Exercise: a search through point defects in crystals that contain aluminium for a chosen defect formation energy

Using r2SCAN+D3(BJ)-ATM in the unnamed plane-wave code, we look for a crystal with a defect formation energy of 2.70 eV, within 0.30 eV, among 12 point defects in crystals that contain aluminium. The candidates are calculated one by one.

We start from the outward shift of the neighbours of each candidate, which earlier calculations provide. The values are collected below.

\begin{tabular}{lrrr}
\hline
candidate & crystal structure & defect & mean outward shift of neighbours (Å) \\
\hline
AlAg & R-3m & Ag vacancy, cell of 31 atoms & -0.04 \\
AlGaInAs3 & Cm & As vacancy (next to 2 Al and 2 In), cell of 35 atoms & -0.20 \\
AlCu3 & Fm-3m & Cu vacancy (next to 4 Al and 4 Cu), cell of 31 atoms & -0.10 \\
AlGa2InO6 & R3 & In-on-Al antisite, cell of 40 atoms & 0.17 \\
YAl2 & cubic Laves & Y vacancy, cell of 47 atoms & -0.02 \\
Al3Ga3Sb5As & Cm & As-on-Sb antisite (site 3 of 5), cell of 24 atoms & -0.13 \\
GaAlN2 & Cm & Al-on-Ga antisite (site 1 of 3), cell of 48 atoms & -0.05 \\
ScAlN2 & C2/m & Al vacancy (site 2 of 2), cell of 23 atoms & 0.15 \\
ScZnAlO4 & R3m & O vacancy (next to 1 Al and 3 Sc), −3\% biaxial strain in the (0001) plane, cell of 27 atoms & -0.01 \\
AlIn3P4 & P-43m & Al-on-In antisite, cell of 32 atoms & -0.14 \\
ScAl3O6 & R3 & O vacancy (site 2 of 2), cell of 39 atoms & -0.05 \\
Al3GaO6 & Cm & O vacancy (site 5 of 6), cell of 39 atoms & -0.05 \\
\hline
\end{tabular}

Earlier results for point defects in crystals that contain aluminium show that those with a larger outward shift of the neighbours mostly have a higher defect formation energy. We use this to guide the choice.

Our first run is for the Al-on-Ga antisite in GaAlN2, which gives −1.95 eV.

Since we are below the target, we move to a larger outward shift of the neighbours and try the Al vacancy in ScAlN2, with an outward shift of the neighbours of 0.15 Å. This gives 8.36 eV.

Too high. Next is the Y vacancy in YAl2, whose outward shift of the neighbours is smaller, at −0.02 Å. Its result is 2.72 eV.

The result is within the tolerance, and this crystal is the one the search was after.